Target formation energy within crystals that contain tin

Candidates are calculated one after another until one has a formation energy of -0.4870 eV/atom, within 0.0900 eV/atom. The pool holds 9 crystals that contain tin. The method is MACE-MPA-0 in MACE 0.3.16. The following table shows the mean nearest-neighbour distance for each candidate. The values come from earlier calculations.

| candidate | mean nearest-neighbour distance (Å) |
|---|---|
| ZrSiGeSnO8 (P1) | 1.74 |
| AlGaCd3SnO8 (Cm) | 2.02 |
| CdSnP2 (I-42d) | 2.56 |
| BaZrHfSnO6 (R3m) | 2.17 |
| InAuPd3Sn (P3m1) | 2.77 |
| SnSiO4 (Ima2) | 1.73 |
| SrCaSn2O6 (Pmm2) | 2.16 |
| SnPbP2 (P2/m) | 2.44 |
| ZnSnS2 (Pm) | 2.43 |

For crystals that contain tin, the mean nearest-neighbour distance and the formation energy tend to rise together. A larger mean nearest-neighbour distance usually means a higher formation energy. The search uses this pattern. Candidate one is ZrSiGeSnO8. The calculated value is -2.3510 eV/atom. The result falls short. Next comes ZnSnS2, with a larger mean nearest-neighbour distance of 2.43 Å. The calculation gives -0.5103 eV/atom. This result meets the target of -0.4870 eV/atom. The search ends with this crystal.